Memo: electron affinity requirement and candidate selection among films that contain magnesium

To find which of 12 films that contain magnesium reaches an electron affinity of 1.99 eV (within 0.10 eV), candidates were run one by one with PBEsol in GPAW 26.7.0. The table below lists the band gap of each candidate, taken from earlier calculations.

| candidate | crystal structure | film | band gap (eV) |
|---|---|---|---|
| MgSnN2(11-20) | R3m | 5.1 Å | 0.16 |
| MgZn2O3(001) | Immm | 18.0 Å | 0.96 |
| MgSe(11-20) | wurtzite | 4.2 Å | 3.11 |
| Mg3P2(10-11) | P-3m1 | 12.5 Å | 1.36 |
| MgZn4S5(100) | I-4 | 4.3 Å | 2.16 |
| MgPbO2(100) | P4/nmm | 4.0 Å | 1.87 |
| MgF2(110) | rutile | 13.1 Å | 5.98 |
| Mg2SnS3(010) | Immm | 13.7 Å | 1.03 |
| MgZn2CdO4(11-20) | P3m1 | 5.0 Å | 1.62 |
| Mg2SnO4(010) | Pbam | 4.9 Å | 2.97 |
| Mg2OsH6(111) | Fm-3m | 11.5 Å | 3.24 |
| Sr2MgH6(10-10) | P-3m1 | 9.4 Å | 1.55 |

Among films that contain magnesium, a larger band gap has mostly gone with a smaller electron affinity in earlier results, and the search uses this as a guide.

The first candidate is MgSnN2(11-20), and its electron affinity comes out as 4.80 eV.

The value is above target. A larger band gap should help, so Mg2OsH6(111) (band gap 3.24 eV) was run next and gives 1.96 eV.

Since this crystal fits, the search stops after two runs.